The aim was to find, among 13 crystals of four elements, a crystal with a maximum zone-centre phonon frequency without LO shift of 747.8 cm⁻¹ within 20.0 cm⁻¹. Calculations used PBEsol in VASP 6.6.1, one candidate after another.

The table below lists the bulk modulus of each candidate from earlier calculations.

```
candidate	structure	bulk modulus (GPa)
Ba2CeRuO6	Fm-3m	154
NaLiTa2O6	Fm-3m	209
ScGaAg2S4	I-42m	70
CaBiAsO6	P312	102
Zn5TeSeS3	R3m	68
SrCuPdGe2	I-4m2	87
AgBiTeO	P4/nmm	76
Mg2Zn2CdSe5	I-4m2	55
ScAl2InN4	P4mm	207
Sc2AlInN4	I4/mmm	209
Cu2Ag2TeSe	P4mm	85
VInCd2O6	C2/m	179
Zn3CdHgS5	R3m	69
```

Among crystals of four elements, a higher bulk modulus mostly goes with a higher maximum zone-centre phonon frequency without LO shift, according to earlier results. This trend guided the search. The first calculation, for AgBiTeO, gives 364.2 cm⁻¹. To raise the result, we chose VInCd2O6, whose bulk modulus is higher (179 GPa). This gives 730.1 cm⁻¹. This is the crystal that was sought.